# Selecting among crystals that contain zinc by minimum optical phonon frequency

To find a crystal among 10 crystals that contain zinc with a minimum optical phonon frequency of 155.48 cm⁻¹ to within 4.00 cm⁻¹, sequential PBEsol calculations were carried out in VASP. Prior calculations supplied the volume per atom for the candidates, which is tabulated as follows.

| candidate | structure | volume per atom (Å³) |
|---|---|---|
| ZnFe3 | Cu3Au type | 11.49 |
| CaZnHgS3 | P3m1 | 24.71 |
| LaZnPd2 | P6_3/mmc | 19.70 |
| Sc2ZnSi | P4/mmm | 17.56 |
| Zn3TeS2 | P3m1 | 21.99 |
| ZnPbBi2O6 | R3 | 14.07 |
| ZrZnO3 | R3c | 11.61 |
| CaZn2O3 | I-4m2 | 13.40 |
| ZnAg2Sn | Heusler | 18.25 |
| MgZnAl4Se8 | F-43m | 21.55 |

Earlier results for crystals that contain zinc showed that those with a larger volume per atom mostly had a lower minimum optical phonon frequency. This trend guided the choice of candidates.

We began with CaZnHgS3, which gave 18.66 cm⁻¹.

As the result was too low, ZnPbBi2O6 followed, with a smaller volume per atom of 14.07 Å³. It gave 84.91 cm⁻¹.

The value lay below the target, and the search moved to a smaller volume per atom. The candidate ZrZnO3, with a volume per atom of 11.61 Å³, gave 89.60 cm⁻¹.

This result was too low, so a crystal with a smaller volume per atom was taken next: ZnFe3, with 11.49 Å³, gave 201.53 cm⁻¹.

The interval from 11.49 Å³ to 11.61 Å³ in volume per atom was indicated by the results and the search rule as the location of the wanted crystal. No untried candidate lay within it, so the search was closed. The closest computed value was that of ZnFe3, 201.53 cm⁻¹.